Which of 11 crystals that contain cadmium has a maximum atomic spin moment of 1.03 μB, within 0.10 μB? The maximum atomic spin moment is calculated with LDA in CP2K 2026.2, one candidate at a time. For each candidate, the mean nearest-neighbour distance is known from earlier calculations:

```json
[
  {"candidate": "MnCdS2", "structure": "R3m", "mean nearest-neighbour distance (Å)": 2.3908},
  {"candidate": "MnCdPI", "structure": "Cm", "mean nearest-neighbour distance (Å)": 2.4758},
  {"candidate": "MnCdTe2", "structure": "R3m", "mean nearest-neighbour distance (Å)": 2.7027},
  {"candidate": "CdCoTe2", "structure": "R3m", "mean nearest-neighbour distance (Å)": 2.5508},
  {"candidate": "MnAlCdAgO4", "structure": "I-4", "mean nearest-neighbour distance (Å)": 1.9095},
  {"candidate": "VCdO3", "structure": "Cmcm", "mean nearest-neighbour distance (Å)": 1.8432},
  {"candidate": "MnCd2O4", "structure": "I4/mmm", "mean nearest-neighbour distance (Å)": 1.9499},
  {"candidate": "MnCdTeSe", "structure": "R3m", "mean nearest-neighbour distance (Å)": 2.5987},
  {"candidate": "CdNiO2", "structure": "R-3m", "mean nearest-neighbour distance (Å)": 2.1321},
  {"candidate": "VCdO3", "structure": "Cmmm", "mean nearest-neighbour distance (Å)": 1.8672},
  {"candidate": "MnCdSe2", "structure": "R-3m", "mean nearest-neighbour distance (Å)": 2.6839}
]
```

The search draws on a trend seen earlier for crystals that contain cadmium: a larger mean nearest-neighbour distance mostly comes with a larger maximum atomic spin moment.

Candidate 1, CdCoTe2, yields 1.62 μB. To bring the value down, MnCdS2 is chosen for its smaller mean nearest-neighbour distance of 2.3908 Å. It yields 4.66 μB. The result for MnCdS2 moved away from the target, against the rule of thumb, so the mean nearest-neighbour distance is not all that counts. The search continues. Since the value is above the target, the next candidate has a smaller mean nearest-neighbour distance: VCdO3 (Cmmm) at 1.8672 Å, giving 1.07 μB. With this result the crystal in question is found, after three runs.